## Finding the strain along [0001] under uniaxial stress at which CdHgTeSe (P3m1) reaches a target volume per atom

Finding the strain along [0001] under uniaxial stress at which the volume per atom of CdHgTeSe (P3m1) is 30.55 Å³, within 0.01 Å³, took several Stillinger-Weber calculations in LAMMPS, which I describe below. Bear in mind that the calculations can be set up at -1.5, -1, -0.5 and 0 % and at no other settings.

At 0 %, the first calculation came out at 30.67 Å³. The value so far was too high, and since stretching a crystal usually gives it more volume, the next setting had to lie on the side that corrects this. I chose -0.5 %, which gave 30.61 Å³.

Drawing a straight line through the last two results puts the target at roughly -1.00 %. The closest setting I could use was -1 %, and there the result was 30.54 Å³. Since this lies within the tolerance, the search was complete after three runs.

All of the runs described so far are listed below, from first to last.

```
strain (%)  volume per atom (Å³)
0                          30.67
-0.5                       30.61
-1                         30.54
```